The question is which of 12 ruthenium-doped crystals has a substitution energy equal to 2.26 eV to within 0.30 eV. Candidates are calculated one after another with r2SCAN, using the unnamed code. The candidates and their distance to the site's neighbours, as obtained in earlier calculations:

```
candidate,crystal structure,defect,mean distance to neighbours (Å)
Fe2CoGe,F-43m,"Ru-doped, cell of 32 atoms",2.5096
WMoO4,–,"Ru-doped, sheet, cell of 36 atoms",2.1917
LaNbO4,I4_1/a,"Ru-doped, cell of 48 atoms",1.8321
TiCo3Rh3Mo,P4mm,"Ru-doped, cell of 32 atoms",2.6167
ZrV2,cubic Laves,"Ru-doped, cell of 24 atoms",2.5449
Zr3Co2Ni2Si5,Pmm2,"Ru-doped, cell of 24 atoms",2.5808
VIr3,Cu3Au type,"Ru-doped, cell of 32 atoms",2.6827
AlFe3,Fm-3m,"Ru-doped, cell of 32 atoms",2.5608
TaCo2,cubic Laves,"Ru-doped, cell of 24 atoms",2.4574
Ge,diamond,"Ru-doped, cell of 54 atoms",2.3827
Al2O3,R-3c,"Ru-doped, cell of 70 atoms",2.0281
ThGaIr,P-62m,"Ru-doped, cell of 27 atoms",2.9214
```

Selection rule, valid for ruthenium-doped crystals: a larger distance to the site's neighbours mostly indicates a lower substitution energy, according to earlier results.

The search begins with Ru-doped WMoO4, which gives 4.76 eV.

Since the value exceeds the target, the search moves to a larger distance to the site's neighbours. Ru-doped TaCo2, at 2.4574 Å, gives -0.09 eV.

Joining the last two results by a straight line gives a distance to the site's neighbours of about 2.3287 Å for the target. The closest candidate left is Ru-doped Ge, at 2.3827 Å, which yields 1.24 eV.

Outcome: no match. Expected range of distance to the site's neighbours, derived from the results so far and the search rule: 2.1917 Å to 2.3827 Å. Untried candidates within this range: none. Closest computed value: 1.24 eV, for Ru-doped Ge. Runs performed: three runs.